## Crystal selection by density of states near the Fermi level among crystals that contain cobalt

Target: density of states near the Fermi level of 0.971 states/eV per atom, tolerance 0.040 states/eV per atom. Candidates: 15 crystals that contain cobalt. Method: PBEsol. Program: VASP. Calculations are made one candidate at a time. Earlier calculations give the following values of mean nearest-neighbour distance for the candidates.

\begin{tabular}{lrr}
\hline
candidate & structure & mean nearest-neighbour distance (Å) \\
\hline
Fe3Co3Pt2 & P-4m2 & 2.5588 \\
CoRu3 & Pmm2 & 2.5638 \\
Co2NiCu4Ir & P4/mmm & 2.4383 \\
Co3Mo & Cu3Au type & 2.5031 \\
CoNiRu2 & R-3m & 2.5417 \\
SrYCo4C4 & F222 & 2.0530 \\
Co2Pd3Pt2Si & Pm & 2.5550 \\
KCoSe2 & C2/c & 2.5180 \\
Co4WMo & F-43m & 2.4399 \\
CoCuBC & Amm2 & 1.8254 \\
V2CoNiSi2 & P-4m2 & 2.3155 \\
Co2CuPtO4 & P2/m & 1.8956 \\
FeCoPb2O6 & Fm-3m & 2.0585 \\
CoPd2Si6 & P-3m1 & 2.3599 \\
CoPt2Si6 & P-3m1 & 2.3608 \\
\hline
\end{tabular}

In earlier results for crystals that contain cobalt, crystals with a larger mean nearest-neighbour distance mostly also had a higher density of states near the Fermi level, and this is used to direct the search. For CoPd2Si6, the first crystal calculated, the density of states near the Fermi level comes out as 0.195 states/eV per atom. To raise the result, CoRu3 is chosen, whose mean nearest-neighbour distance is larger (2.5638 Å). Its value is 1.023 states/eV per atom. Linear estimate: target at mean nearest-neighbour distance ≈ 2.5510 Å. Nearest remaining candidate: Co2Pd3Pt2Si, mean nearest-neighbour distance 2.5550 Å. Result: 0.954 states/eV per atom. This is the crystal that was looked for. No further candidates are examined.